Target: a basal-plane Drude plasma energy of 3.97 eV, within 0.10 eV, among 11 crystals that contain aluminium. Each candidate is calculated separately with r2SCAN in the unnamed code.

The Fermi velocity of each candidate, known from earlier calculations, is listed below.

| candidate | structure | mean Fermi velocity (×10⁵ m/s) |
|---|---|---|
| Ti2AlN | R3m | 3.799 |
| AlCu2Ag | P4mm | 11.360 |
| HfAl3 | I4/mmm | 6.958 |
| TaAl2Rh | P4/mmm | 5.316 |
| AlNi | R-3m | 6.633 |
| AlGaNi2 | P4/mmm | 7.095 |
| TiAlCu | I4mm | 3.286 |
| Mo2AlC | P-6m2 | 3.670 |
| TiAl2Rh | P3m1 | 2.166 |
| TiAlAg | I4mm | 4.177 |
| AlGaRu2 | P4/mmm | 4.632 |

The selection uses a trend seen in earlier results for crystals that contain aluminium: a higher Fermi velocity mostly comes with a higher basal-plane Drude plasma energy.

HfAl3 is taken first. Result: 5.14 eV. The result is too high. TaAl2Rh, with a lower Fermi velocity of 5.316 ×10⁵ m/s, follows and gives 5.85 eV. The rule fails for TaAl2Rh, whose result is further from the target. The Fermi velocity is not all that counts. Since the result exceeds the target, the search turns to TiAl2Rh, whose Fermi velocity is lower, at 2.166 ×10⁵ m/s. Its result is 4.02 eV. This meets the target within the tolerance, and the search among the crystals ends here.